### Selection of a crystal by Young's modulus from crystals of four elements

The aim is to find which of 11 crystals of four elements has a Young's modulus of 76.35 GPa, within 7.00 GPa. The Young's modulus is calculated with PET-OMat-S in UPET, one candidate at a time.

The volume per atom of each candidate is known from earlier calculations:

| candidate | structure | volume per atom (Å³) |
|---|---|---|
| GaInSbN | P4/mmm | 19.0 |
| Zn2Cd2Te3Se | P3m1 | 31.4 |
| Pd3PtSi2Ge2 | Cmc2_1 | 15.9 |
| PdPt2RuSi4 | Pm | 14.9 |
| PtIrWMo | Pmm2 | 15.2 |
| In2NiCu2Ag3 | Amm2 | 16.4 |
| Al4Ga4AsN7 | Cm | 12.4 |
| K4NaAgCl6 | Cmmm | 29.3 |
| V3Ga2Ni3N2 | P-4m2 | 11.5 |
| AlGa2InSb4 | Cm | 31.6 |
| ZnGeSbP | I2_12_12_1 | 24.8 |

The choice is guided by earlier results for crystals of four elements: where the volume per atom is larger, the Young's modulus is mostly lower.

First, Zn2Cd2Te3Se is calculated: 41.57 GPa. The value is below the target. A candidate with a smaller volume per atom, K4NaAgCl6 at 29.3 Å³, gives 23.55 GPa. With K4NaAgCl6, the result moved away from the target despite its volume per atom. The volume per atom is thus only a partial guide, and the search proceeds. Since the value falls short of the target, ZnGeSbP follows, with a smaller volume per atom (24.8 Å³) and a result of 76.00 GPa. With the target of 76.35 GPa met within tolerance, this crystal ends the search. In total, three runs were made.